Search over pressure for a chosen lattice parameter a of KYSn2O6 (Amm2)

Target: a lattice parameter a of 8.06 Å for KYSn2O6 (Amm2), within 0.01 Å. Calculations with r2SCAN in VASP 6.6.1 search over pressure. Available settings for runs: 0, 2.5, 5 and 7.5 GPa, and none in between.

The first run, at 0 GPa, gives 8.10 Å. The current value is too high. As pressure usually shortens the lattice parameters, the search steps to 5 GPa and obtains 8.03 Å. The last two runs, joined by a straight line, point to about 2.9 GPa. 2.5 GPa is the closest available and gives 8.06 Å. The result lies within tolerance, and the search is complete after three runs.

The table below lists each run in the order it was made.

```
pressure (GPa)  a (Å)
0                8.10
5                8.03
2.5              8.06
```